**WMoTe4 (Pmn2_1): the biaxial strain in the (001) plane that gives the wanted volume per atom**

The aim is a volume per atom of 24.34 Å³ for WMoTe4 (Pmn2_1), within 0.01 Å³. The biaxial strain in the (001) plane required is searched for with PBE+D3(BJ) in VASP. Calculations are available for -1, -0.5, 0 and +0.5 % only.

Starting at 0 %, a value of 24.48 Å³ is obtained. The result is too high, and stretching a crystal usually gives it more volume. The next setting is therefore -0.5 %, for which 24.39 Å³ is obtained. The target is estimated at about -0.78 % by a straight line through the last two points. A run at -1 %, the nearest available setting, gives 24.34 Å³. The target of 24.34 Å³ is met within the tolerance, and the search is stopped.